**Search over pressure for a chosen change in volume per atom of Rh (fcc)**

Which pressure gives Rh (fcc) a change in volume per atom of −5.6 %, within 0.2 %? Each run is a PBEsol calculation in VASP. Runs are limited to 5, 10, 15 and 20 GPa.

First run at 15 GPa: −4.4 %. The value is above the target, and the direction is not yet known. Second run at 5 GPa gives −1.6 %. The last two points put the target near 19.3 GPa on a straight line. Run at 20 GPa, the nearest available, gives −5.6 %. This is within the tolerance, so the search ends.